### Which of the crystals of four elements has the required effective hole mass

This search goes through 11 crystals of four elements one at a time, calculating the effective hole mass with PBE in the unnamed code, until one reaches 1.167 mₑ within 0.100 mₑ.

Earlier calculations give the band gap of each candidate:

| candidate | structure | band gap (eV) |
|---|---|---|
| Na6AgAuO4 | Cmmm | 1.73 |
| Si2GeCO8 | C2 | 4.51 |
| Zr4NiPd3Sn4 | P-43m | 0.33 |
| ZrTi2Pb3O9 | P4mm | 1.89 |
| NaLiTa2O6 | R32 | 3.00 |
| HfSi2SnO8 | Cm | 2.79 |
| KSc2TaO6 | P4mm | 1.94 |
| Cd2AgCCl | Imma | 1.02 |
| HfSi4PbN8 | P1 | 0.92 |
| K3PSe2S2 | Fmm2 | 2.15 |
| AlGaSiO5 | Pc | 3.81 |

Going by earlier results for crystals of four elements, candidates with a larger band gap should mostly have a larger effective hole mass, so the choice is made on that basis.

Starting with NaLiTa2O6, we obtain 2.390 mₑ. The value is too high, so the next candidate, KSc2TaO6, has a smaller band gap (1.94 eV). It yields 1.902 mₑ. Linearly, the target should lie at a band gap of about 0.34 eV. The nearest remaining crystal is Zr4NiPd3Sn4 (0.33 eV), which gives 0.544 mₑ. The last two results, taken on a straight line, point to a band gap near 1.07 eV. Next is Cd2AgCCl, closest at 1.02 eV. It gives 1.161 mₑ. This meets the target of 1.167 mₑ, so it is the crystal in question.